**Looking among crystals that contain antimony for a given band gap**

The question is which of 17 crystals that contain antimony has a band gap of 1.630 eV, within 0.060 eV. We calculate the band gap one candidate at a time, with HSE06 in VASP. The geometry of each crystal comes from an earlier relaxation with PBEsol.

The mean atomic mass is already known for each candidate, as listed below.

| candidate | mean atomic mass (u) |
|---|---|
| ZnSnSb2 (I-42d) | 106.9 |
| Al3Ga5Sb6As2 (Pm) | 81.9 |
| NaMgSb (P4/nmm) | 56.4 |
| BaAuSb (P6_3/mmc) | 152.0 |
| Fe4SbAs3S4 (P1) | 58.2 |
| AlInSbN (P3m1) | 69.4 |
| Co4SbAs3S4 (R3) | 59.2 |
| Al3GaSbAs3 (Ima2) | 62.1 |
| AlSb (NiAs type) | 74.4 |
| AlIn3SbN3 (Pmm2) | 66.9 |
| AlIn2Sb3 (I-4m2) | 103.7 |
| Na3SbAs2Br2 (Fmm2) | 62.5 |
| CrSbO3 (R3c) | 44.4 |
| Gd4BiSbN4 (P4/mmm) | 101.6 |
| NaCaSb (P4/nmm) | 61.6 |
| Ta3NbRu4Sb4 (P-43m) | 127.3 |
| AlGaInSb3 (Pm) | 96.1 |

Earlier results for crystals that contain antimony show that those with a higher mean atomic mass mostly have a smaller band gap, and this guides the choice.

We start with Al3Ga5Sb6As2, which gives 0.599 eV. We are below the target, so we move to a lower mean atomic mass and take NaMgSb (56.4 u). The result is 1.601 eV. That matches the target of 1.630 eV, so this crystal is the one sought.